Our aim was to tune the share of Fe replaced by Ni until the lattice parameter c of Fe3Ge (P6_3/mmc) came within 0.0060 Å of 4.2037 Å. All runs were done in the unnamed plane-wave code with r2SCAN. Only the settings 0, 5.56, 8.33 and 16.67 % were possible for the runs.

The run at 16.67 % comes out at 4.1880 Å. The value from the first run, at the extreme setting, was too low. With only one direction left to go, we moved on to 5.56 %. This run gave 4.2269 Å. A straight line through the last two runs reaches the target at about 12.2 %. The nearest setting we can use is 8.33 %, and it gives 4.2181 Å. We could not find a setting that hits 4.2037 Å within the tolerance. It sits between the results of the neighbouring settings 8.33 % and 16.67 %. Of these, 8.33 % comes closest with 4.2181 Å. Drawing a straight line between them suggests the target would be reached at about 12.3 %.